The task is to find the biaxial strain in the (0001) plane for which the Fermi velocity of CoAg (R-3m) equals 3.30 ×10⁵ m/s, allowing 0.01 ×10⁵ m/s. Runs are done with PBEsol in GPAW. Only -0.8, 0, +0.8 and +1.6 % can be run, and nothing else is available.

First run at 0 %: 3.26 ×10⁵ m/s.

Result below target, direction not yet known. A further run at +0.8 % gives 3.22 ×10⁵ m/s.

Drawing a straight line through the last two points puts the target near -0.80 %. The closest setting on offer is -0.8 %. Result: 3.29 ×10⁵ m/s.

Inside the tolerance, so search finished. Total: three runs.